Which of 11 phosphorus-doped crystals has a substitution energy of 1.228 eV, within 0.200 eV? The substitution energy is calculated for one candidate at a time with PBEsol in the unnamed plane-wave code. The change in volume per atom of each candidate is known from earlier calculations. The table lists it.

```
candidate,crystal structure,defect,change in volume (%)
SrCu2S2,I4/mmm,"P-doped, cell of 25 atoms",0.54
InN,zinc blende,"P-doped, cell of 32 atoms",3.17
CoSbS,P2_13,"P-doped, cell of 48 atoms",-0.08
GeSn,P-3m1,"P-doped, cell of 36 atoms",-0.07
ZnAl2O4,spinel,"P-doped, cell of 28 atoms",5.48
Cu3AsS4,I-42m,"P-doped, cell of 32 atoms",-1.47
Zr2InN,P6_3/mmc,"P-doped, cell of 32 atoms",2.88
YB4,P4/mbm,"P-doped, cell of 40 atoms",2.52
Sr2RuO4,I4/mmm,"P-doped, cell of 35 atoms",3.30
CdSnSb2,R3m,"P-doped, cell of 28 atoms",-2.02
SiGeO4,P2_1,"P-doped, cell of 24 atoms",6.37
```

Earlier results on phosphorus-doped crystals give a trend. Where the change in volume per atom is larger, the substitution energy is mostly higher. The choice of candidate follows it.

The search starts with P-doped CdSnSb2, whose substitution energy is 0.297 eV. The result is below the target, so a crystal with a larger change in volume per atom comes next. This is P-doped Cu3AsS4, with -1.47 %. Its result is -0.550 eV. P-doped Cu3AsS4 moved the result the wrong way despite its change in volume per atom. The change in volume per atom does not decide everything. The search continues. Since the result is too low, the next candidate should have a larger change in volume per atom. We take P-doped SrCu2S2 (0.54 %) and get 1.366 eV. This crystal is the one sought. No further candidates need checking.